## Matching a required mean nearest-neighbour distance within crystals that contain tungsten

The target is a mean nearest-neighbour distance of 2.5807 Å, with a tolerance of 0.0300 Å, among 14 crystals that contain tungsten. Each candidate is calculated separately with PBE in VASP.

The mean atomic mass is already known for every candidate and is listed below.

| candidate | mean atomic mass (u) |
|---|---|
| NbCr2WN2 (P4/nmm) | 68.1 |
| VWO4 (P2_1/c) | 49.8 |
| ZnWO4 (P2/c) | 52.2 |
| HfNbW2C4 (Pmm2) | 85.9 |
| Al5RhWMo (P4/mmm) | 64.7 |
| AlWAsC (P3m1) | 74.4 |
| Li2HfWSe6 (R3) | 85.0 |
| WTeSe6 (R-3) | 98.2 |
| Ta2Ag3W3 (R-3m) | 154.6 |
| ZnPdW6 (P4/mmm) | 159.4 |
| W3MoO12 (Pmmm) | 52.5 |
| TaWO5 (Pmma) | 63.5 |
| W2MoSi3Ge3 (Cm) | 85.1 |
| Ta2Co9W (P-3m1) | 89.7 |

Earlier results for crystals that contain tungsten show that those with a higher mean atomic mass mostly have a larger mean nearest-neighbour distance. That guides the choice of the next candidate.

I started with NbCr2WN2 and got a mean nearest-neighbour distance of 2.0675 Å.

To bring the value up, the next candidate has a higher mean atomic mass: WTeSe6 (98.2 u). The result is 2.5741 Å.

That matches the target within the tolerance, so the search stops with this crystal.